### A search among crystals that contain niobium for a wanted volume per atom

The task is to find, among 13 crystals that contain niobium, one whose volume per atom equals 12.822 Å³ within 0.500 Å³. Calculations with PBE in GPAW are done one candidate at a time. Each candidate is listed with its mean atomic mass, which is known beforehand.

```
candidate,structure,mean atomic mass (u)
HfNb2C3,Immm,66.7
TiNb3O8,Cmmm,37.9
NbW7,Im-3m,172.5
NbSb2,C2/m,112.1
LiNbO3,Amm2,29.6
TaNbO5,Pm,50.6
NaNbO2,R-3m,37.0
Ba2NbRuO6,P4/mmm,56.5
TaNbS5,Amm2,62.0
HfNbCl6,Fm-3m,60.5
NbWSi3Ge,P4mm,72.3
NbCo2Ru,P4/mmm,78.0
HfNbSi,Pnma,99.8
```

Earlier results for crystals that contain niobium show a pattern. Those with a higher mean atomic mass mostly have a larger volume per atom. This guides the choice of candidates.

The search starts with TaNbS5, which gives 24.728 Å³. The value is too high. A lower mean atomic mass is called for, so LiNbO3 comes next (29.6 u). The result is 12.646 Å³. With this result the target is met. The search ends here.